**Which pressure gives InAsO4 (Cmmm) the wanted maximum zone-centre phonon frequency without LO shift**

PBE calculations in the unnamed plane-wave code are used to find the pressure that gives InAsO4 (Cmmm) a maximum zone-centre phonon frequency without LO shift of 748.52 cm⁻¹. A result within 3.00 cm⁻¹ counts as a match. The choice of setting is limited to 0, 2.5, 5 and 10 GPa.

The search starts at 0 GPa. The result there is 732.98 cm⁻¹. The first run sat at the edge of the available settings. It came out too low. Settings on only one side are left to try. The run with 5 GPa gives 767.49 cm⁻¹. A linear estimate from the last two runs puts the target near 2.3 GPa. The run is made at 2.5 GPa, the closest available setting. The result is 750.01 cm⁻¹. That is within the allowed distance from 748.52 cm⁻¹. The search is complete.